The target is a maximum zone-centre phonon frequency without LO shift of 787.18 cm⁻¹ for AlClO (Pmmn), to within 0.80 cm⁻¹. The setting varied is strain along [100] under uniaxial stress, and each run uses PBE+D3(BJ) in VASP 6.6.1. The data cover the settings -2, -1, 0, +1 and +2 % and no others.

Starting at 0 % yields 794.30 cm⁻¹. Since one run cannot show the direction, a second is made at -2 % after this high value. It returns 787.36 cm⁻¹. With that, the result lies within the tolerance, and the search stops after two runs.